Among 12 crystals that contain barium, which one reaches a bulk modulus of 62 GPa within 5 GPa? The bulk modulus is calculated for a single candidate at a time, using WC in SIESTA 5.4.2.

The following table summarises what earlier calculations tell us about the formation energy of each candidate.

| candidate | structure | formation energy (eV/atom) |
|---|---|---|
| BaAg2Se2 | I4/mmm | -0.9612 |
| Ba2ZrPbO6 | P4/mmm | -2.6686 |
| BaCa2PbSe | P4/mmm | -0.9946 |
| BaLi2Se2 | I4/mmm | -1.6798 |
| BaTi2SnO6 | Amm2 | -2.8862 |
| BaLi2O2 | I4_1/amd | -2.0895 |
| BaPbF6 | R-3m | -2.7659 |
| BaAu2O2 | I4_1/amd | -1.1937 |
| BaTiO3 | cubic perovskite | -3.3862 |
| Ba2TiPbO6 | Fm-3m | -2.6671 |
| BaZrO3 | cubic perovskite | -3.5360 |
| Ba2BiSbCl2O4 | Amm2 | -2.1754 |

Within crystals that contain barium, earlier results show the formation energies and bulk moduli mostly moving in opposite directions, with a higher formation energy usually meaning a lower bulk modulus. This is what guides our choice. BaTiO3 goes first, with a bulk modulus of 174 GPa. To bring the result down, we choose BaAu2O2, whose formation energy is higher at -1.1937 eV/atom. The calculation gives 75 GPa. That is too high, so next comes a crystal with a higher formation energy: BaAg2Se2, whose formation energy is -0.9612 eV/atom. It gives 58 GPa. Its value matches the target of 62 GPa within the tolerance, so this is the crystal the search was meant to find.